To identify the biaxial strain in the (0001) plane giving a strain normal to the plane of 0.5 % (tolerance 0.1 %) for BaTiO3 (R3m), we performed revPBE calculations in Quantum ESPRESSO at several settings. Runs are available at -2, -1, +1 and +2 % and at no other settings.

The initial setting of +2 % results in −0.3 %.

The value obtained so far is too low. Since a crystal that is stretched in a plane usually gets thinner across it, the next run was made at −1 %, which gives 0.2 %.

A straight line through the last two runs reaches the target at about −2.8 %. The nearest available setting is −2 %, which gives 0.5 %.

As this falls within the tolerance, the search stops, having taken three runs in total.